Finding the biaxial strain in the (001) plane at which the minimum direct gap of SiGe (zinc blende) is 3.25 eV, within 0.01 eV, took several B3LYP calculations in PySCF, which I describe below. Before these calculations, the structures were relaxed with PBEsol. I should add that I can only run the calculations at -2.4, -1.6, -0.8 and 0 % and at nothing in between.

The first setting was -1.6 %, with a result of 3.17 eV. The value was too low. A single run says nothing about the direction, so the second run went to 0 %, where the result was 3.01 eV. A straight line through the last two runs reaches the target at about -2.40 %, and the nearest setting available is -2.4 %, which gave 3.24 eV. This run, at -2.4 %, gave 3.24 eV, which is close enough to 3.25 eV, and so three runs were enough.